I wanted to find the strain along [0001] under uniaxial stress at which LiTaO3 (R3c) had a density of 7.448 g/cm³, to within 0.005 g/cm³, and ran PBEsol calculations in the unnamed plane-wave code to find it. The calculations could only be run at -1.6, -0.8, 0, +0.8 and +1.6 %.

Starting at +1.6 %, I got 7.410 g/cm³.
Since stretching a crystal usually lowers its density and the current value was too low, the next run went to +0.8 %. That run gave 7.435 g/cm³.
Still not far enough, though the direction was right, so I continued to 0 %. That gave 7.460 g/cm³.
No setting hit the target. The results for 0 % and +0.8 %, which are neighbours among the available settings, bracketed 7.448 g/cm³, but neither was within the tolerance. The closest was 0 % at 7.460 g/cm³, and a straight line between the two results reaches the target at about +0.38 %.